The task here is to find the share of S replaced by O at which KS (P-62m) has a lattice parameter c of 5.28 Å, allowing 0.04 Å either way. The calculations use SevenNet-l3i5 in SevenNet. I can only run the calculation at the following settings: 0, 33.3, 66.7, 83.3 and 100 %.

I start with a run at 100 % and obtain 5.14 Å. My first run used a setting at the end of the range, and its value came out too low. Only settings on one side remain, so I try 66.7 % next, which gives 5.47 Å. Fitting a straight line through the two latest runs, I estimate 86 %. At 83.3 %, the closest setting available, the value is 5.30 Å. That is close enough to the target of 5.28 Å, and I stop after three runs.